**Selecting among crystals of four elements by band gap**

Which of 12 crystals of four elements reaches a band gap of 0.81 eV, within 0.20 eV? Candidates are calculated one after another with r2SCAN+D3(BJ)-ATM in the unnamed code.

For each candidate, the mean nearest-neighbour distance is available from earlier calculations. The values are as follows.

```
candidate    structure  mean nearest-neighbour distance (Å)
Na2LiCuSe2       P-6m2                               2.6264
Al2InAsP2         P3m1                               2.3968
ZnAlNO          Pca2_1                               1.8643
ZrTiSi3Ge         C222                               2.6102
BaCaHf2O6        I-42m                               2.1862
Ga3InAsN3         Amm2                               2.0252
Li2GaInO4         C2/m                               2.0355
Ga2Cu2Se3S          C2                               2.3268
SnH9C3Cl        P2_1/m                               1.2587
CaZnC2O6           R-3                               1.4733
Zn2SiSnO6           R3                               1.8580
AlGaAsP     I2_12_12_1                               2.3837
```

Among crystals of four elements, a larger mean nearest-neighbour distance has mostly gone with a smaller band gap in earlier results. The search uses this to choose candidates. Starting with BaCaHf2O6, the calculated band gap is 4.71 eV. To bring the value down, Na2LiCuSe2 (mean nearest-neighbour distance 2.6264 Å, so larger) is tried: 0.83 eV. The target is met within the tolerance, and this crystal ends the search.